**Selection from films that contain hafnium on the basis of band gap**

This memo sets out a search among 8 films that contain hafnium for a band gap of 0.787 eV within 0.060 eV, calculating one candidate at a time with PBEsol in CP2K 2026.2. Earlier calculations give the following values of mean nearest-neighbour distance for the candidates.

```
candidate      crystal structure    film  mean nearest-neighbour distance (Å)
HfSnO4(100)                 Cmmm  10.2 Å                                 2.03
HfGeO4(100)                 Cmmm  12.9 Å                                 1.92
HfTiGe2(010)              P2_1/m   9.5 Å                                 2.60
HfO2(100)               P4_2/nmc  12.4 Å                                 2.03
HfN(001)               rock salt   6.7 Å                                 2.18
HfSiO4(010)                 Cmmm  13.0 Å                                 1.85
HfTi2CN2(010)               Immm   4.4 Å                                 2.11
Hf3TiO8(001)                Immm  10.0 Å                                 1.97
```

In films that contain hafnium, earlier calculations show the band gap tending to be smaller when the mean nearest-neighbour distance is larger. Candidates are chosen with this in mind.

The first candidate is HfGeO4(100), with a band gap of 1.000 eV. The value exceeds the target. We therefore moved to Hf3TiO8(001), whose mean nearest-neighbour distance is larger at 1.97 Å, and obtained 1.586 eV. The result for Hf3TiO8(001) does not follow the trend with mean nearest-neighbour distance, so the mean nearest-neighbour distance is clearly not all that counts. Being too high, this points towards a larger mean nearest-neighbour distance. The candidate HfTi2CN2(010), with a mean nearest-neighbour distance of 2.11 Å, gives 0.000 eV. Next comes HfSnO4(100), chosen for its smaller mean nearest-neighbour distance of 2.03 Å because the last result was too low, and it yields 0.807 eV. This crystal fits the target, and the search stops here.